A crystal is sought among 11 crystals that contain lanthanum whose net spin moment per atom lies within 0.04 μB of 1.14 μB. The candidates are calculated in turn with PBE, run in GPAW. Structural relaxation preceded the calculations and was done with PBEsol. The density of states near the Fermi level of each candidate is known from earlier calculations and is listed below.

```
candidate           DOS within 0.2 eV of the Fermi level (states/eV per atom)
LaCo5 (P6/mmm)                                                          1.549
La2InRuO6 (I4/m)                                                        0.549
La2AlRuO6 (I4/m)                                                        0.431
LaCoCuSi2 (I-4m2)                                                       0.694
La2TiGaO6 (P4/mmm)                                                      0.335
LaScFe4 (F-43m)                                                         1.100
La2GaRuO6 (P4/mmm)                                                      0.306
LaMnGa2 (P4/mmm)                                                        0.814
LaCoP3 (C2/m)                                                           0.574
La2MnFeO6 (R-3)                                                         0.291
La2TiMnS6 (Fm-3m)                                                       0.433
```

Earlier results for crystals that contain lanthanum show that those with a higher density of states near the Fermi level mostly have a larger net spin moment per atom. This guides the choice of candidates.

The first candidate is LaCoP3. Its net spin moment per atom comes out as 0.11 μB. A candidate with a higher density of states near the Fermi level should bring the value up. The next one is LaScFe4, whose density of states near the Fermi level is 1.100 states/eV per atom, and it gives 1.13 μB. Since this value is within the tolerance of the target, the crystal is the one sought, found after two runs.